At which biaxial strain in the (001) plane does Y3Au3Sb4 (I-43d) attain a mean nearest-neighbour distance of 2.8620 Å, within a tolerance of 0.0020 Å? Calculations with r2SCAN in VASP are used to answer this. Calculations are available only at the following settings: -2.4, -1.2, 0, +1.2 and +2.4 %.

The first run, at 0 %, gives 2.8580 Å.

With the value too low, the relation that stretching a crystal usually moves its atoms apart determines the side on which to continue. The run at +1.2 % returns 2.8628 Å.

This value agrees with the target of 2.8620 Å within the tolerance, so no further run is required.

The setting at which the value would equal 2.8620 Å exactly is, by interpolation, about +1.00 %.